The question is at which pressure the mean nearest-neighbour distance of CrMo3CN3 (Pm) reaches 2.1012 Å, within 0.0005 Å. I answer it with SCAN calculations in VASP. The settings open to me are 0, 1.5, 3 and 6 GPa. Nothing in between can be run.

At 3 GPa the result is 2.1063 Å.

Status: the value is too high. From physics, pressure usually brings the atoms closer together. I therefore ran 6 GPa next, which returned 2.1013 Å. This value is acceptable, and I stopped the search.